The task is to find, among 14 crystals that contain sulfur, one whose longitudinal speed of sound is 3.40 km/s within 0.10 km/s. The longitudinal speed of sound comes from PBE calculations in CP2K, run for one candidate at a time. Here is the volume per atom of each candidate, taken from earlier calculations:

```
candidate   structure  volume per atom (Å³)
Pb2SeS             Cm                  30.1
Ge2SeS         P4/mmm                  21.6
LiInS2           P3m1                  23.7
PtS          P4_2/mmc                  19.2
Pb7Se3S4         R-3m                  28.3
Cd4Te3S         P-43m                  33.7
Hg4TeSeS2        P3m1                  30.6
Pb2SeS         Pmn2_1                  28.8
Sn2SeS           R-3m                  26.7
LaNi2PbS6       Fm-3m                  19.2
GaCd2CuS4       I-42m                  22.7
Pb6Te2Se3S         Cm                  33.3
ScS         rock salt                  17.6
CdZnS2           P3m1                  23.3
```

Among crystals that contain sulfur, a larger volume per atom has mostly gone with a lower longitudinal speed of sound in earlier results, so the next candidate is chosen accordingly.

1. For PtS, the first candidate, the result is 4.23 km/s.
2. The last result lies above the target. Going to a larger volume per atom, the choice is GaCd2CuS4 with 22.7 Å³, giving 4.55 km/s.
3. Against the rule of thumb, GaCd2CuS4 took the value further from the target. Clearly the volume per atom does not decide everything, and the search continues. To bring the value down, the next candidate has a larger volume per atom: Pb7Se3S4 (28.3 Å³). The result is 3.45 km/s.

The value is acceptably close to 3.40 km/s, which makes this crystal the answer.